### Pressure as a handle on the mean nearest-neighbour distance of CaC2 (I4/mmm)

Task: find the pressure at which the mean nearest-neighbour distance of CaC2 (I4/mmm) reaches 1.664 Å, within 0.002 Å. Each trial is a PBE calculation in CP2K. Keep in mind that calculations are possible at 0, 5, 10 and 15 GPa only.

The first run, at 0 GPa, gives 1.696 Å. So far the result is too high, and it is known that pressure usually brings the atoms closer together. The search therefore continues with 10 GPa and obtains 1.665 Å. The target of 1.664 Å is now met within the tolerance, and the search is complete.